## Finding the share of Al replaced by Sc that gives YAl3O6 (R3) the desired density

The aim here is to find the share of Al replaced by Sc at which the density of YAl3O6 (R3) reaches 4.73 g/cm³ within 0.01 g/cm³, using LDA calculations in the unnamed code. Runs are available at 0, 33.3, 66.7 and 100 % and at no other settings, which means the setting in question can only be one of these.

The first run, at 33.3 %, gives 4.61 g/cm³. The result falls short of the target, and a second point is needed to tell which way to move. At 0 %, the value is 4.73 g/cm³. This lies within the tolerance, so the search ends here after two runs.